NbAl6W (P4/mmm): finding the pressure that gives the wanted mean nearest-neighbour distance

Here we look for a pressure that brings the mean nearest-neighbour distance of NbAl6W (P4/mmm) to 2.658 Å. The tolerance is 0.004 Å. The runs use r2SCAN in the unnamed plane-wave code. The calculations can be done at 0, 4, 8, 12 and 16 GPa. No other settings are available.

Our first setting is 16 GPa. It gives 2.620 Å.

The last value was too low. Since pressure usually brings the atoms closer together, the right move is toward 8 GPa. The result there is 2.657 Å. This is close enough to the target of 2.658 Å, and we stop after two runs.